This study identifies, by calculation, the biaxial strain in the (0001) plane required for the density of Al2O3 (R3m) to equal 3.77 g/cm³ within 0.01 g/cm³. All runs use PBEsol as implemented in the unnamed plane-wave code. The settings considered here are limited to -0.75, 0, +0.75 and +1.5 %.

A first run is performed at 0 % and gives 3.72 g/cm³. The present value is too low. Because stretching a crystal usually lowers its density, the appropriate next setting is -0.75 %, and this yields 3.77 g/cm³. The result agrees with 3.77 g/cm³ to within the tolerance, so the search ends here, after two runs in total.